This search looks for the pressure at which the minimum direct gap of ZnHgS2 (R3m) comes to 0.462 eV, to within 0.009 eV. PBE calculations, run in VASP. We can compute at 0, 2, 4 and 6 GPa, and at no setting in between.

The starting run, at 0 GPa, yields 0.346 eV. Run one sat at the edge of the available settings and came out too low. With one side left to search, 2 GPa is next. Result: 0.411 eV. Straight-line estimate: 3.6 GPa. Next run at 4 GPa, the nearest available, returns 0.467 eV. This result is close enough to 0.462 eV, and the search ends.